Tuning the minimum direct gap of AlBiO3 (R3m) by biaxial strain in the (0001) plane

The aim is to find the biaxial strain in the (0001) plane at which the minimum direct gap of AlBiO3 (R3m) reaches 3.09 eV, within 0.01 eV. This is determined by calculations with PBE in GPAW. The crystal structures were relaxed beforehand with r2SCAN, a different method from the one used for these values. Results may be obtained at -1.5, 0, +1.5 and +3 %, but not at intermediate or other settings.

The first run, at 0 %, gives 2.99 eV.

The value lies below the target. To establish the direction, a second run is made at +3 %, with the result 3.09 eV.

This result lies within the tolerance, and the search ended.